## Locating a crystal with a chosen elastic constant C44 among crystals of space group P-3m1

The question here is which of 8 crystals of space group P-3m1 has an elastic constant C44 of 55 GPa to within 8 GPa. We calculate the elastic constant C44 candidate by candidate with PET-OMAD-S, using UPET 0.3.1. Earlier calculations give the formation energy for every candidate, as summarised in the following table.

| candidate | formation energy (eV/atom) |
|---|---|
| HfW2Mo3N6 | -0.67 |
| Nb2VC3 | -0.56 |
| BaCd2P2 | -0.60 |
| Li13Ge5 | -0.38 |
| CdPb2Te2S | -0.39 |
| Mg3Bi2 | -0.24 |
| Zr2HfN3 | -1.97 |
| Ta3WN4 | -1.05 |

We are guided by earlier results for crystals of space group P-3m1, in which a higher formation energy mostly came with a lower elastic constant C44.

First in line is Mg3Bi2. Its elastic constant C44 is 15 GPa. To bring the result up, we pick a crystal with a lower formation energy, namely CdPb2Te2S (-0.39 eV/atom), and obtain 27 GPa. From a linear estimate based on the last two results, the target corresponds to a formation energy near -0.74 eV/atom. The closest remaining candidate is HfW2Mo3N6 (-0.67 eV/atom), which yields 259 GPa. Since the value is too high, the next candidate should have a higher formation energy. We chose Nb2VC3, with -0.56 eV/atom, and found 191 GPa. None of the candidates left untried has a formation energy between -0.56 eV/atom and -0.39 eV/atom, which is where the results and the search rule place the crystal we want. We therefore close the search without a match. Of all the crystals computed, CdPb2Te2S came nearest, at 27 GPa.